## The pressure that gives Cd2TeSe (P3m1) a chosen lattice parameter a

Runs with LDA in VASP determine the pressure at which Cd2TeSe (P3m1) has a lattice parameter a of 4.25 Å, within 0.02 Å. Runs are possible at 0, 2, 4 and 8 GPa only.

The first run, at 2 GPa, gives 4.34 Å. The value so far is too high. Since pressure usually shortens the lattice parameters, the search moves to 4 GPa, which gives 4.30 Å. The last two runs, joined by a straight line, point to about 6.5 GPa. The search takes 8 GPa, the nearest available, and obtains 4.22 Å. The search ends without a match. The results for 4 GPa and 8 GPa, two adjacent settings, enclose 4.25 Å but both miss the tolerance. Of the two, 8 GPa comes closest with 4.22 Å. Interpolating linearly between them gives an estimate of about 6.5 GPa.